### Mean nearest-neighbour distance of MnAlRu2 (Heusler) as a function of biaxial strain in the (001) plane

Sought: the biaxial strain in the (001) plane that gives MnAlRu2 (Heusler) a mean nearest-neighbour distance of 2.5511 Å ± 0.0020 Å. Method: PBEsol. Program: Quantum ESPRESSO. Calculations are available only at -3, -2, -1 and 0 %.

The search begins at −1 % with a result of 2.5462 Å. The result is too low. The next setting, 0 %, was taken on the side indicated by the fact that stretching a crystal usually moves its atoms apart. It gave 2.5555 Å. No setting meets the tolerance. The neighbouring settings −1 % and 0 % bracket the target 2.5511 Å, but neither result is close enough. The closest is 0 %, with 2.5555 Å. Linear interpolation between the two results reaches the target at about −0.5 %.